Searching crystals with the half-Heusler structure for a wanted density

Problem: which of 12 crystals with the half-Heusler structure has a density of 7.43 g/cm³, within 0.30 g/cm³? The density is calculated with PBE in VASP 6.6.1, one candidate at a time.

For all candidates, the mean atomic mass is given below:

```
candidate,mean atomic mass (u)
KInIr,115
YPdGe,89
ErAuSn,161
TiPtGe,105
MnCuSb,80
LaOF,58
MgPtSb,114
KNaTe,63
MnNiSb,78
NdPdBi,153
TiVSi,42
AgHgO,108
```

To choose the next candidate, use the trend seen earlier for crystals with the half-Heusler structure: those with a higher mean atomic mass mostly have a higher density. The search begins with KNaTe, which gives 2.63 g/cm³. Too low. Next is KInIr, chosen for its higher mean atomic mass of 115 u, and it gives 7.27 g/cm³. Match found. The search is complete after two runs.